## A worked search: density of states near the Fermi level across crystals that contain niobium

Which of 14 crystals that contain niobium has a density of states near the Fermi level of 0.63 states/eV per atom, to within 0.04 states/eV per atom? We calculate the density of states near the Fermi level for one candidate at a time, using PBEsol in VASP.

Earlier calculations give the mean nearest-neighbour distance for every candidate, as shown here.

| candidate | mean nearest-neighbour distance (Å) |
|---|---|
| NbNiSi2 (Pmmm) | 2.5300 |
| Ta3Nb (Fm-3m) | 2.8397 |
| NbGa2 (P6/mmm) | 2.6267 |
| TiNb2O6 (P-3m1) | 2.0738 |
| NbVN (P3m1) | 2.0451 |
| Ta2Nb3 (R-3m) | 2.8015 |
| NbNi3 (Pmmn) | 2.4958 |
| NbO (Pm-3m) | 2.0945 |
| NbMoSi4 (Amm2) | 2.5887 |
| NbRu (NiAs type) | 2.5980 |
| Ta2NbW3 (Cmmm) | 2.7661 |
| NbVWSi6 (Fmm2) | 2.5875 |
| TiNbCu (P4/nmm) | 2.6597 |
| ZrNbCN (P4/mmm) | 2.2438 |

For crystals that contain niobium, earlier results suggest that the density of states near the Fermi level is mostly higher where the mean nearest-neighbour distance is larger. This is our guide in choosing the next candidate.

1. First, Ta2NbW3: the calculation gives 0.70 states/eV per atom.
2. We are above the target, so we go to TiNbCu, whose mean nearest-neighbour distance is smaller at 2.6597 Å. This gives 0.87 states/eV per atom.
3. The result for TiNbCu has moved away from the target, against the rule of thumb, so mean nearest-neighbour distance is not all that counts. We carry on with the search. Since the value is too high, we look for a smaller mean nearest-neighbour distance. NbNi3 has 2.4958 Å, and its result is 0.65 states/eV per atom.

The result is near enough to 0.63 states/eV per atom, and this crystal is the one we wanted.